Here we search among 8 crystals that contain nitrogen for one with an effective electron mass of 1.03 mₑ, within 0.03 mₑ. Each candidate is calculated in turn with HSE06+D3(BJ) in the unnamed code. Before these calculations, the structures were relaxed with a different method, r2SCAN+D3(BJ). Earlier calculations provide the band gap of every candidate. We collect them in the following table.

| candidate | structure | band gap (eV) |
|---|---|---|
| NiH12C12N2Cl4 | P-1 | 2.3 |
| PdH12C12N2Cl4 | P-1 | 2.4 |
| CuC2N3 | Cmcm | 3.4 |
| AuC2N3 | Cmcm | 3.2 |
| PtH12C12N2Cl4 | P-1 | 2.0 |
| H4C9SN2 | C2/m | 1.5 |
| AgC2N3 | Cmcm | 4.0 |
| H3C4S2NO | P-1 | 1.8 |

Previous results for crystals that contain nitrogen point to a simple trend, in which those with a larger band gap mostly have a smaller effective electron mass. The choice of candidates follows this trend. For the first candidate, NiH12C12N2Cl4, the calculation gives 1.11 mₑ. The result is above the target, so we pick a crystal with a larger band gap. PdH12C12N2Cl4, at 2.4 eV, gives 1.03 mₑ. The result for PdH12C12N2Cl4, 1.03 mₑ, is close enough to 1.03 mₑ. It took two runs.